Finding the pressure that gives HfSnPb2O6 (P4/mmm) a chosen mean nearest-neighbour distance

Our task is to find the pressure at which HfSnPb2O6 (P4/mmm) has a mean nearest-neighbour distance of 2.169 Å, within 0.002 Å. Calculations with PBEsol, run in VASP 6.6.1, will answer it. The choice is restricted to 0, 2.5, 5 and 10 GPa, since these are the only settings at which a run can be made.

Starting at 0 GPa, we find 2.204 Å. So far the value is too high. Physics gives a clear hint here: pressure usually brings the atoms closer together. Following that hint, we move to 2.5 GPa and obtain 2.194 Å. A straight line through the last two runs reaches the target at about 8.7 GPa. The nearest setting available is 10 GPa, which gives 2.168 Å. This is within the tolerance, and the search ends here after three runs.